The goal is a volume per atom of 11.05 Å³ for Sc7InN8 (P2/m), within 0.03 Å³. We change the pressure and calculate the volume per atom with PET-OMat-S, using UPET. You can run the calculation at 0, 3, 6 and 12 GPa, but at no other setting.

First we calculate at 0 GPa. This gives 11.71 Å³.
The current value is too high. Because pressure lowers the volume per atom, the next setting is 3 GPa. This run gives 11.53 Å³.
A linear estimate from the last two runs gives about 11.0 GPa. The nearest setting available is 12 GPa. There we get 11.07 Å³.
This lies within the tolerance. The search took three runs.